Setting the volume per atom of NiAuSn8 (C222) by varying the biaxial strain in the (001) plane

We determine the biaxial strain in the (001) plane at which NiAuSn8 (C222) has a volume per atom of 25.27 Å³. The tolerance is 0.04 Å³. Calculations use MACE-MPA-0 as implemented in MACE. Calculations are available only at 0, +1, +2 and +3 %.

At 0 %, the first calculation yields 24.71 Å³. The result to date is too low. The next step follows from the fact that stretching a crystal usually gives it more volume. Setting +1 % gives 24.99 Å³. A linear estimate from the last two runs points to about +2.0 %. We run the closest available setting, +2 %. This yields 25.26 Å³. The search is complete after three runs, as this result lies within the tolerance.